## Search of crystals that contain oxygen for a given volume per atom

Which of 10 crystals that contain oxygen has a volume per atom of 14.621 Å³, within 0.200 Å³? Candidates are calculated one by one with PBE in VASP 6.6.1.

The table lists the known mean atomic mass of each candidate.

| candidate | mean atomic mass (u) |
|---|---|
| SrCaZr2O6 (P4/mmm) | 41 |
| Li4MnCo3O8 (R-3m) | 24 |
| BaSrHf2O6 (Pmm2) | 68 |
| HfTiO4 (P2_12_12) | 48 |
| MgZn3O4 (I-42m) | 36 |
| Ba2TaAlO6 (P4/mmm) | 58 |
| Ca2Br2O (Cmmm) | 51 |
| ZnCO3 (R-3c) | 25 |
| Zr2HfNbO8 (P-4m2) | 48 |
| VIr3O8 (Cmmm) | 63 |

The choice follows a trend seen before in crystals that contain oxygen. A higher mean atomic mass there mostly means a larger volume per atom.

The first crystal calculated is Li4MnCo3O8, with a volume per atom of 8.318 Å³. The result is below target, so HfTiO4, with a higher mean atomic mass of 48 u, is next. It gives 11.450 Å³. Result too low. Next candidate Ba2TaAlO6, mean atomic mass 58 u, higher than before. Result 13.280 Å³. From a linear estimate, the target lies at a mean atomic mass of about 65 u. VIr3O8 has 63 u and yields 10.752 Å³. Against expectation, VIr3O8 lands further from the target. So mean atomic mass is not the only factor. Result too low. Next candidate BaSrHf2O6, mean atomic mass 68 u, higher than before. Result 14.498 Å³. The result is close enough to 14.621 Å³, so this crystal is the one. Search finished.